We look for a crystal among 8 point defects in crystals that contain sulfur whose substitution energy is 0.578 eV, to within 0.030 eV. Candidates are calculated one by one with rVV10 in the unnamed code. The table below lists the change in volume per atom of each candidate, taken from earlier calculations.

<table>
<tr><th>candidate</th><th>crystal structure</th><th>defect</th><th>change in volume (%)</th></tr>
<tr><td>HfS2</td><td>CdI2 type</td><td>Er-doped, cell of 27 atoms</td><td>0.41</td></tr>
<tr><td>WS2</td><td>P6_3/mmc</td><td>Lu-doped, cell of 24 atoms</td><td>3.28</td></tr>
<tr><td>Ga8Se5S3</td><td>P3m1</td><td>Zn-doped, cell of 48 atoms</td><td>-0.66</td></tr>
<tr><td>Ge8Se7S</td><td>Pm</td><td>I-doped, cell of 32 atoms</td><td>1.08</td></tr>
<tr><td>Sb2AsS2</td><td>C2/m</td><td>Pb-doped, cell of 30 atoms</td><td>1.88</td></tr>
<tr><td>TiMoSe2S2</td><td>P3m1</td><td>Br-doped, cell of 24 atoms</td><td>1.60</td></tr>
<tr><td>Sb2S3</td><td>Pnma</td><td>Se-doped, cell of 40 atoms</td><td>0.59</td></tr>
<tr><td>SnS2</td><td>P6_3mc</td><td>Ca-doped, cell of 24 atoms</td><td>-1.00</td></tr>
</table>

For point defects in crystals that contain sulfur, earlier results suggest that a larger change in volume per atom usually comes with a higher substitution energy, and the search follows this.

The search begins with Er-doped HfS2, and the result is 0.340 eV. The value lies below the target. The next candidate, I-doped Ge8Se7S, has a larger change in volume per atom of 1.08 % and yields 0.563 eV. The search therefore ends with this crystal.